**Worked solution: matching the volume per atom of VClO (Pmmn) by choice of biaxial strain in the (001) plane**

Question: for which biaxial strain in the (001) plane is the volume per atom of VClO (Pmmn) equal to 16.67 Å³, within 0.02 Å³? I settle it with calculations at the r2SCAN+D3(BJ) level in the unnamed plane-wave code. I can only carry out calculations at 0, +0.75, +1.5 and +2.25 % and at no other setting.

My first calculation is at 0 %, and the result is 16.32 Å³. So far the value is too low. From physics, stretching a crystal usually gives it more volume. I therefore continue with +1.5 %, and the result is 16.56 Å³. From the last two points, a straight line gives roughly +2.19 %. The closest setting I can use is +2.25 %, and it gives 16.68 Å³. This is within the tolerance, so the search ends here after three runs.